## Crystals that contain iron screened for mean nearest-neighbour distance

The task is to find which of 15 crystals that contain iron has a mean nearest-neighbour distance of 2.34 Å, within 0.03 Å. The mean nearest-neighbour distance is calculated for one candidate at a time with PBEsol in VASP 6.6.1.

For all candidates the mean atomic mass is available in advance:

| candidate | structure | mean atomic mass (u) |
|---|---|---|
| FeTe2 | Pnnm | 103.7 |
| FePtB2 | I-4m2 | 68.1 |
| FeCoNi2 | R-3m | 58.0 |
| Cs4LiFeBr8 | P4/mmm | 88.1 |
| BaHfFe2O6 | P4/mmm | 52.4 |
| Ga2FeTe4 | P-42m | 100.8 |
| AlFe2O4 | spinel | 29.0 |
| LiFe6Ge4 | R-3m | 57.5 |
| V7Fe6 | R-3m | 53.2 |
| MnFe3Co4P4 | Pm | 48.5 |
| Fe3CoNi | R3m | 57.0 |
| Mn2Fe2Ni | I4mm | 56.1 |
| NbFe6Ge6 | P6/mmm | 66.4 |
| BaFe2S3 | Cmcm | 57.5 |
| Ti2FeNi3O8 | C2/m | 32.5 |

Earlier results show that mean nearest-neighbour distances of crystals that contain iron mostly rise with their mean atomic masses. The choice of candidates follows this.

The search starts with MnFe3Co4P4, which gives 2.17 Å. Too low. Moving to a higher mean atomic mass, the next run is NbFe6Ge6 (mean atomic mass 66.4 u), with a result of 2.47 Å. The linear estimate is a mean atomic mass of about 58.6 u. Among the candidates not yet calculated, FeCoNi2 is closest with 58.0 u. It gives 2.46 Å. Too high. Moving to a lower mean atomic mass, the next run is BaHfFe2O6 (mean atomic mass 52.4 u), with a result of 2.01 Å. Fitting a straight line to the last two points, the target corresponds to a mean atomic mass near 56.5 u. Mn2Fe2Ni, at 56.1 u, is the nearest candidate left and yields 2.40 Å. Above target. Next is V7Fe6, with a lower mean atomic mass (53.2 u). Result: 2.36 Å. The result matches the target, which identifies this crystal as the one sought and ends the search.